Which of the crystals of space group P-43m that contain selenium has the wanted band gap

The task is to find, among 10 crystals of space group P-43m that contain selenium, one with a band gap of 1.599 eV ± 0.060 eV. Candidates are calculated one by one with WC in SIESTA.

The table below gives the volume per atom of each candidate, taken from earlier calculations.

| candidate | volume per atom (Å³) |
|---|---|
| Cd4SeS3 | 25.3 |
| VCu3Se4 | 21.0 |
| Cd3HgSe4 | 28.6 |
| TaCu3Se4 | 22.3 |
| Hg4Se3S | 28.8 |
| CdHg3Se4 | 29.1 |
| ZnCd3Se4 | 26.9 |
| Hg4SeS3 | 26.9 |
| Zn3CdSe4 | 24.4 |
| Mg3CdSe4 | 27.3 |

Among crystals of space group P-43m that contain selenium, those with a larger volume per atom mostly have a smaller band gap. Earlier results show this. The search uses it.

The search starts with Hg4Se3S. The result is 0.000 eV. The value is too low. So the next pick is TaCu3Se4, whose volume per atom is smaller, at 22.3 Å³. It gives 1.592 eV. Its value meets the target of 1.599 eV. This is the crystal that was looked for.